Density of ScInPI (P4mm) as a function of pressure

The question here is at which pressure the density of ScInPI (P4mm) reaches 5.352 g/cm³, within 0.060 g/cm³. We answer it with calculations using optB88-vdW in CP2K 2026.2. Calculations are available only at the following settings: 0, 1.5, 3 and 4.5 GPa.

The search begins with a run at 0 GPa. The result is 4.291 g/cm³. At this point the result is too low. It is known that pressure raises the density. The search therefore continues with 3 GPa, and the value becomes 5.366 g/cm³. This meets the target within the tolerance. In total the search took two runs. An interpolation between the runs suggests that exactly 5.352 g/cm³ corresponds to about 2.96 GPa.